**A crystal with a chosen maximum atomic spin moment among crystals of three elements**

Using PBE+U in VASP, we calculate the maximum atomic spin moment of 9 crystals of three elements one after another until one reaches 3.5 μB within 0.2 μB.

The following table gives the volume per atom of each candidate as obtained in earlier calculations.

| candidate | structure | volume per atom (Å³) |
|---|---|---|
| Gd5Be2Ru3 | I2_13 | 21.3 |
| LiEu2Sn7 | P-4m2 | 30.2 |
| K2Mn9O19 | C2/m | 11.9 |
| Co2AgF6 | P4_2/mnm | 13.0 |
| FeSO4 | Pnma | 12.4 |
| ErYCu2 | Heusler | 20.8 |
| MnTl2O4 | spinel | 15.1 |
| Li2Fe2F7 | Imm2 | 12.9 |
| Ba3Mn10O17 | R-3m | 13.2 |

Among crystals of three elements, a larger volume per atom mostly goes with a larger maximum atomic spin moment in earlier results. We use this trend to choose the next candidate.

Starting with Gd5Be2Ru3, we find a maximum atomic spin moment of 7.0 μB.

To bring the value down, we select K2Mn9O19, whose volume per atom of 11.9 Å³ is smaller, and obtain 3.5 μB.

With this result, the search finds the crystal that matches the target of 3.5 μB.